### Selection of crystals that contain nickel with a given transverse speed of sound

Among 12 crystals that contain nickel, a crystal with a transverse speed of sound within 0.07 km/s of 2.97 km/s is sought. Each candidate is calculated in turn with MACE-MPA-0, using MACE 0.3.16. Earlier calculations give the volume per atom for every candidate, as shown in the following table.

```
candidate      structure  volume per atom (Å³)
FeNi2Pt             P3m1                 12.79
Mn2CoNiP2         Pmn2_1                 11.33
NiRuBi2            P-3m1                 20.17
La2NiSiO6         P4/mmm                 11.36
Fe3Ni8Pt            Pmmm                 11.64
Fe7NiPt8            Cmmm                 14.01
Al3NiCuPt           P3m1                 13.23
Al8Co3Ni2Cu3        Pmm2                 12.21
Al8Co3NiCu3Pt       Pmm2                 12.54
Ni3PtSi2Ge2           Pm                 13.71
CoNiPt2           I4/mmm                 13.49
Ni2AgAu             Pmm2                 14.66
```

The choice is guided by earlier results for crystals that contain nickel, in which a larger volume per atom mostly coincides with a lower transverse speed of sound. For the first candidate, FeNi2Pt, the transverse speed of sound comes out as 2.46 km/s. The result falls short of the target. The next candidate therefore has a smaller volume per atom: Mn2CoNiP2 (11.33 Å³), which gives 3.58 km/s. Joining the last two results by a straight line gives about 12.13 Å³ as the volume per atom for the target. Al8Co3Ni2Cu3, with 12.21 Å³, is nearest among those left and gives 3.41 km/s. This is too high, so a crystal with a larger volume per atom is next: Al8Co3NiCu3Pt, with a volume per atom of 12.54 Å³. It gives 2.94 km/s. This crystal meets the target of 2.97 km/s within the tolerance, and the search stops.